## The share of Te replaced by Se at which GeSnTe2 (Pm) reaches a target lattice parameter b

At which share of Te replaced by Se does the lattice parameter b of GeSnTe2 (Pm) come to 4.3108 Å, within 0.0100 Å? Calculations with PBE, run in GPAW 26.7.0, are used to find out. The settings open to calculation are limited to 0, 25, 50, 75 and 100 %.

The search begins at 100 %, which gives 4.1141 Å. With the first result too low at an end of the range, only one side of the settings was left to try. Setting 50 % came next and yielded 4.2566 Å. A straight line through the last two runs reaches the target at about 31 %. The nearest available setting is 25 %, which gives 4.3127 Å. This meets the target within the tolerance, so the search is complete after three runs.

For reference, the runs are summarised here in the sequence in which they were made.

```
share replaced (%)   b (Å)
100                 4.1141
50                  4.2566
25                  4.3127
```